The task was to set the strain along [100] under uniaxial stress so that ZrTiO4 (Pmn2_1) had a volume per atom of 18.896 Å³, within 0.010 Å³. Calculations with PET-MAD-S 1.6 in UPET 0.3.1 answered it. The available settings were 0, +1, +2 and +3 %. No others could be used.

The search began at +1 %, which gave 18.955 Å³.

Stretching a crystal usually gives it more volume. The value so far was too high, so this fixed the side to search. We ran 0 % and obtained 18.895 Å³.

The target was 18.896 Å³, and this result fell within the tolerance. The search ended.